This search uses r2SCANh in VASP to find out at which volume per atom the pressure of Zn (bcc) comes to -7.0 GPa, within 0.4 GPa. For this, the options are 14.524, 14.832, 15.76, 16.069 and 16.378 Å³, with nothing outside that list.

The first run, at 14.832 Å³, gives -0.2 GPa.

The current value is too high. It is known that a smaller volume means a higher pressure, so 15.76 Å³ is the sensible next setting. It gives -4.7 GPa.

The last two runs, joined by a straight line, suggest about 16.23 Å³. At 16.378 Å³, the nearest setting on offer, the result is -7.0 GPa.

That falls within tolerance, which finishes the search in three runs.